### Search for a specified formation energy in crystals of four elements

This section identifies which of 11 crystals of four elements reaches a formation energy of -2.3068 eV/atom to within 0.1000 eV/atom. Each candidate is calculated in turn with vdW-DF-C09 in SIESTA 5.4.2.

Earlier calculations provide the mean nearest-neighbour distance of each candidate, listed as follows.

```
candidate   structure  mean nearest-neighbour distance (Å)
Sr2NbPbO6      P4/mmm                               2.2118
Ta3NbN4O4          Cm                               1.9415
Ba2TiSnO6       Fm-3m                               2.1637
GeBiSbSe4         R3m                               2.8146
CoNiRu2Si8        R3m                               2.3649
GaIn4As3N2        R3m                               2.3142
Na2NbSbO6         R-3                               2.0565
In2Cu2SeS3         C2                               2.3605
ScGaCu2O4        P2/m                               1.8952
Cs2MnTlF6       Fm-3m                               2.2565
CoCuPdSn         P3m1                               2.4371
```

The choice of candidates follows a trend from earlier results for crystals of four elements: a larger mean nearest-neighbour distance mostly comes with a higher formation energy.

1. For CoCuPdSn, the first candidate, the formation energy comes out as 0.2401 eV/atom.
2. This is above the target, so a crystal with a smaller mean nearest-neighbour distance is next: Ta3NbN4O4, with 1.9415 Å. It gives -2.2307 eV/atom.

With a result matching -2.3068 eV/atom, this crystal is the one sought, identified after two runs.